At which pressure the minimum direct gap of CaMg2Bi2 (P-3m1) comes to 0.65 eV, within 0.02 eV, is settled here by calculations with PBEsol in SIESTA. Within this work, runs are possible at 0, 1, 2 and 4 GPa and at no other settings.

A first run is made at 1 GPa and gives 0.58 eV. One run does not reveal in which direction a higher value lies, so a second run is made at 2 GPa. The result is 0.66 eV.

Here the tolerance is met, and the search stops after two runs in total. An interpolation between the runs puts exactly 0.65 eV at about 1.88 GPa.